Worked exercise: from a list of 14 germanium-doped crystals, identify one with a substitution energy of 0.492 eV, give or take 0.060 eV. The calculations use PBE+D3(BJ) in VASP and are done one by one.

The following table lists the distance to the site's neighbours of the candidates, as found in earlier calculations.

```
candidate   crystal structure                                                              defect  mean distance to neighbours (Å)
GaIn3Se3S                P3m1  Ge-doped, +3% biaxial strain in the (0001) plane, cell of 32 atoms                             2.62
Al4Te2SeS                P3m1                                          Ge-doped, cell of 32 atoms                             2.54
GaInS2                    R3m                                          Ge-doped, cell of 28 atoms                             2.54
Sb2AsS2                  C2/m                                          Ge-doped, cell of 30 atoms                             2.63
Ga2In2Se3S               P3m1                                          Ge-doped, cell of 32 atoms                             2.55
TaBiS4                  P-6m2                                          Ge-doped, cell of 24 atoms                             2.45
BiSbSe3                   R3m                                          Ge-doped, cell of 35 atoms                             2.81
Al2SeS                    R3m                                          Ge-doped, cell of 28 atoms                             2.46
Al4TeSeS2                P3m1                                          Ge-doped, cell of 32 atoms                             2.60
Al3InO6                    R3                                          Ge-doped, cell of 40 atoms                             1.95
Sb4Te3Se3                 P-1                                          Ge-doped, cell of 30 atoms                             2.92
SnSe2               CdI2 type                                          Ge-doped, cell of 27 atoms                             2.62
InSe                 P6_3/mmc                                          Ge-doped, cell of 32 atoms                             2.62
BiSbS2I2               Pmc2_1                                          Ge-doped, cell of 24 atoms                             2.42
```

In earlier results for germanium-doped crystals, those with a larger distance to the site's neighbours have mostly had a lower substitution energy, so we choose candidates with this in mind.

The first candidate is Ge-doped Sb2AsS2, whose substitution energy comes out at 0.706 eV.

Since the value is too high, we choose Ge-doped BiSbSe3, with a larger distance to the site's neighbours of 2.81 Å, and obtain 0.453 eV.

This is the crystal we were looking for, so the search ends here.